From 12 crystals of space group P-6m2, a crystal is to be identified whose density of states near the Fermi level is 0.49 states/eV per atom, within 0.05 states/eV per atom. The density of states near the Fermi level is obtained one candidate at a time from PBEsol calculations in GPAW 26.7.0. Before these calculations, the structures were relaxed with LDA.

The mean atomic mass is known for every candidate and is given in the following table.

```
candidate  mean atomic mass (u)
TaCu2BrN2                  69.3
Hf2Nb3N5                   70.6
Pt9Re                     194.2
Pd9Re                     114.4
Ti2Nb3N5                   44.4
VCu2BrN2                   47.7
Fe9Re                      68.9
Al6NiCu                    35.5
InTlCo4                    92.5
Ru9Re                     109.6
GaInCo4                    70.0
MnFe3                      55.6
```

Earlier results for crystals of space group P-6m2 show that those with a higher mean atomic mass mostly have a higher density of states near the Fermi level. This guides the choice of candidates. The first candidate is VCu2BrN2, whose density of states near the Fermi level comes out as 0.71 states/eV per atom. The value is too high. Taking Al6NiCu next, whose mean atomic mass is 35.5 u and thus lower, gives 0.50 states/eV per atom. This crystal therefore satisfies the condition, and the search ends after two runs.